Identification of a crystal with a target density among crystals that contain tungsten

Which of the 13 crystals that contain tungsten has a density of 6.283 g/cm³? A result within 0.400 g/cm³ is accepted, and the density is obtained for each candidate separately from r2SCAN calculations in the unnamed plane-wave code.

For all candidates, the mean atomic mass is known in advance. The values are as follows.

| candidate | structure | mean atomic mass (u) |
|---|---|---|
| Ti2NbWO8 | Pm | 41.71 |
| TiW7 | Cmmm | 166.84 |
| W6Si2Ge | P-62m | 136.87 |
| W3Mo | Cmcm | 161.87 |
| Ti3Ru2W | P4/mmm | 88.26 |
| WC | P3m1 | 97.93 |
| TaW | Cmmm | 182.39 |
| TiTaWC3 | Imm2 | 74.78 |
| NbCrW2P2 | P4mm | 95.75 |
| HfWO5 | I4mm | 63.19 |
| WO3 | P6/mmm | 57.96 |
| W4SiGe7 | Imm2 | 105.99 |
| TiWC | R3m | 81.24 |

Earlier results for crystals that contain tungsten show a tendency for a higher mean atomic mass to go with a higher density, and this tendency guides the search. The first candidate is TiW7, and its density is found to be 17.403 g/cm³. Since the result exceeds the target, the next candidate should have a lower mean atomic mass. Ti2NbWO8 is chosen (41.71 u), and 6.319 g/cm³ is obtained. This result is within the tolerance of the target, so the search among the crystals is complete.